At which pressure does the change in volume per atom of SnGeSiC (Pmm2) come to -13.435 %, within 0.400 %? This was answered with rev-vdW-DF2 calculations in CP2K. Runs were possible only at 4, 8, 12 and 16 GPa.

Run 1 was made at 8 GPa and gave -8.041 %.
One run above the target left the direction open, so the next was made at 16 GPa. It gave -13.478 %.
That met the target of -13.435 % within the tolerance, which closed the search.